Progress on screening crystals that contain gallium by shear modulus

This search goes through 10 crystals that contain gallium looking for a shear modulus of 68 GPa, within 4 GPa. We run PBEsol in VASP on one candidate at a time. Earlier calculations already give the volume per atom of each candidate, listed below.

```
candidate           volume per atom (Å³)
GaIn3SbP3 (Pm)                     26.16
Ga4Ag2As2SeS3 (C2)                 22.12
Al2Ga2BiSb3 (Pmm2)                 29.63
Sc3GaN4 (Cmmm)                     10.81
YAl2GaN4 (C2/m)                    10.16
Al2GaN3 (I-4m2)                    10.77
Nb2GaInO8 (P2)                     11.33
ScGaIn2N4 (R-3m)                   11.45
GaMo3 (Pm-3n)                      14.85
GaB2As2P (P3m1)                    15.58
```

Among crystals that contain gallium, a larger volume per atom has mostly gone with a lower shear modulus in earlier results, so that is our guide here. First up is Al2GaN3, with a shear modulus of 114 GPa. The value is too high, so we went for GaMo3, which has a larger volume per atom of 14.85 Å³. It gives 128 GPa. With GaMo3, the value went the wrong way. So the volume per atom is only part of the picture, and we continue. To bring the value down to the target, we chose a crystal with a larger volume per atom, namely GaIn3SbP3 at 26.16 Å³. The result is 30 GPa. The straight line through the last two results reaches the target at a volume per atom of about 21.77 Å³, so Ga4Ag2As2SeS3, with 22.12 Å³, is next. It comes out at 26 GPa. The rule of thumb did not hold for Ga4Ag2As2SeS3, whose result is further from the target. Other factors besides the volume per atom play a part, so we keep going. Since we fell short, the next candidate is GaB2As2P, whose volume per atom is smaller at 15.58 Å³. It comes out at 65 GPa. This crystal meets the target of 68 GPa, which completes the search.